For GaIn3N4 (P3m1), the biaxial strain in the (10-10) plane is sought at which the density comes to 6.473 g/cm³, with a tolerance of 0.010 g/cm³. Each run is a vdW-DF-cx calculation in SIESTA 5.4.2. Calculations are available only at 0, +1.2, +2.4 and +3.6 %.

At 0 %, the starting point, the value is 6.554 g/cm³. So far the value is too high. It is known that stretching a crystal usually lowers its density. The next run accordingly used +2.4 % and obtained 6.381 g/cm³. A straight line through the previous two results crosses the target at about +1.1 %. Taking the nearest available setting, +1.2 %, yields 6.468 g/cm³. With this result inside the tolerance, the search is complete.